For CaSn2PbO6 (Amm2), which pressure gives a lattice parameter c of 8.04 Å within 0.01 Å? Calculations with PBE in VASP 6.6.1 answer this. The calculations cover 0, 2, 4 and 8 GPa. No other settings are available.

At 4 GPa, the first calculation gives 8.02 Å.

It is known that pressure usually shortens the lattice parameters. The value is too low, so 2 GPa is the next setting. It gives 8.07 Å.

No available setting hits the target. 8.04 Å lies between the results of the adjacent settings 2 GPa and 4 GPa, and both are outside the tolerance. The nearer one is 4 GPa, at 8.02 Å. A linear estimate places the target at about 3.2 GPa.